The task is to find, among 13 crystals that contain oxygen, a crystal with a volume per atom of 11.2 Å³ to within 0.3 Å³. Each candidate is calculated in turn with LDA in CP2K 2026.2.

For each candidate, the mean atomic mass is already available, as shown in the following table.

| candidate | mean atomic mass (u) |
|---|---|
| La2O3 (P-3m1) | 65.16 |
| La4Y2O9 (C2/m) | 58.50 |
| Sc2SnPbO6 (R3) | 51.18 |
| YVO4 (I4_1/a) | 33.97 |
| Mg2GeSnO4 (Cm) | 37.99 |
| Ni3O2 (R-3m) | 41.62 |
| MgZn2CdO4 (P1) | 41.43 |
| ZnSnO2 (Pm) | 54.02 |
| ZnGeO2 (P4mm) | 42.50 |
| MgCdPb2O4 (P4mm) | 76.89 |
| Sn5S4O (I4/mmm) | 73.78 |
| NaNiO2 (C2/m) | 28.42 |
| ZnSn3O4 (P4mm) | 60.69 |

Among crystals that contain oxygen, a higher mean atomic mass has mostly gone with a larger volume per atom in earlier results, which helped direct the search.

Starting with NaNiO2, the calculated volume per atom is 9.3 Å³.

This is too low, so a crystal with a higher mean atomic mass comes next: Mg2GeSnO4, whose mean atomic mass is 37.99 u. It gives 12.1 Å³.

From the last two results, a linear estimate suggests a mean atomic mass of about 34.91 u. Among the remaining crystals, YVO4 (33.97 u) lies nearest and gives 11.3 Å³.

The search thus ends with this crystal as the one that was sought.